**Search over biaxial strain in the (0001) plane for a target volume per atom in GaAlN2 (P3m1)**

Sought here is the biaxial strain in the (0001) plane at which GaAlN2 (P3m1) attains a volume per atom of 11.421 Å³, within 0.050 Å³, as calculated with PBEsol in VASP. At present, runs can be set up at -3, -1.5, 0, +1.5 and +3 % only.

Starting at 0 %, the calculation yields 10.916 Å³. Because stretching a crystal usually gives it more volume, a value that is too low calls for a move toward +1.5 %. The run there gives 11.157 Å³.

From a linear estimate through the last two runs, the target lies at about +3.1 %. The closest setting, +3 %, gives 11.395 Å³. With this, the search is complete after three runs.